Which of 10 crystals that contain magnesium has a minimum direct gap of 2.687 eV, within 0.200 eV? To find out, we run HSE06@PBE calculations in GPAW, one candidate per run. These calculations start from structures relaxed earlier with another method, namely LDA. Already known for each candidate is its mean atomic mass, shown below.

| candidate | structure | mean atomic mass (u) |
|---|---|---|
| MgHgSe2 | R3m | 95.7 |
| MgSiO3 | Pnma | 20.1 |
| CaMg3O8 | R-3 | 20.1 |
| MgHgS2 | R3m | 72.3 |
| MgSnSeS | R3m | 63.5 |
| MgO | zinc blende | 20.2 |
| MgCdS2 | P3m1 | 50.2 |
| MgZnSe2 | P6_3mc | 61.9 |
| MgPbSe2 | P3m1 | 97.4 |
| MgCdSe2 | P3m1 | 73.7 |

Here is what guides the choice: among crystals that contain magnesium, a higher mean atomic mass mostly goes with a smaller minimum direct gap, going by earlier results. Starting with MgHgS2, we get a minimum direct gap of 1.777 eV. Below the target. Next is MgZnSe2, whose mean atomic mass is lower at 61.9 u, giving 2.792 eV. So this is the crystal we were looking for.